Which of 10 films with (11-20) faces has an electron affinity of 3.50 eV, within 0.07 eV? We calculate the electron affinity for one candidate at a time with r2SCAN in the unnamed code.

Earlier calculations give the band gap of each candidate, as listed below.

\begin{tabular}{lrrr}
\hline
candidate & crystal structure & film & band gap (eV) \\
\hline
GaAgBrN(11-20) & R3m & 10.0 Å & 0.8 \\
CdS(11-20) & wurtzite & 12.6 Å & 2.1 \\
SiGe(11-20) & wurtzite & 5.9 Å, H-capped & 2.5 \\
Ga2BSbAs2(11-20) & P3m1 & 9.7 Å & 0.8 \\
GaSb(11-20) & wurtzite & 6.4 Å & 0.7 \\
Al2In3As5(11-20) & R3m & 4.2 Å & 2.0 \\
Al3InN4(11-20) & P3m1 & 6.4 Å & 1.8 \\
In3AsP2(11-20) & P3m1 & 6.4 Å & 0.9 \\
MgZn4Te5(11-20) & R3m & 6.5 Å & 2.1 \\
Ge3Sn(11-20) & P3m1 & 4.2 Å, H-capped & 2.8 \\
\hline
\end{tabular}

Looking at earlier results for films with (11-20) faces, a larger band gap usually comes with a smaller electron affinity. The search makes use of this. The first candidate is Al3InN4(11-20), with an electron affinity of 3.73 eV. That is too high, so we turn to a crystal with a larger band gap: Al2In3As5(11-20), whose band gap is 2.0 eV. It gives 3.53 eV. That makes it the crystal the search was after, and it ends after two runs.